The aim is to identify, among 12 films with (100) faces that contain molybdenum, one with a surface energy of 3.38 J/m² within 0.08 J/m². The candidates are calculated one after the other with r2SCAN in the unnamed code.

For each candidate, the mean nearest-neighbour distance has already been calculated. The values are given below.

| candidate | crystal structure | film | mean nearest-neighbour distance (Å) |
|---|---|---|---|
| VMoC(100) | I-4m2 | 6.2 Å | 2.021 |
| Al6CuIrMo(100) | I4mm | 8.0 Å | 2.487 |
| TaMo(100) | Cmmm | 8.1 Å | 2.654 |
| NbMo5(100) | P2/m | 8.3 Å | 2.577 |
| Ta2Mo2CN(100) | I-4m2 | 4.3 Å | 2.110 |
| CoMo2S4(100) | C2/m | 11.3 Å | 2.273 |
| W5Mo2(100) | Fmmm | 4.7 Å | 2.545 |
| Ni4Mo(100) | I4/m | 5.7 Å | 2.397 |
| Al3Ru4Mo(100) | I4/mmm | 10.6 Å | 2.558 |
| Ti3MoSi2C6(100) | C2 | 14.5 Å | 1.910 |
| Nb2Mo3(100) | C2/m | 13.0 Å | 2.639 |
| MoSiGe(100) | I4mm | 11.5 Å | 2.590 |

Among films with (100) faces that contain molybdenum, earlier results indicate that the surface energy is mostly higher where the mean nearest-neighbour distance is larger. The candidates are selected with this in mind.

As the first candidate, MoSiGe(100) is taken. Its surface energy comes out as 2.44 J/m². This result is too low, so a crystal with a larger mean nearest-neighbour distance is taken next: TaMo(100), with a mean nearest-neighbour distance of 2.654 Å. It gives 3.41 J/m². With this, the crystal that was sought has been found.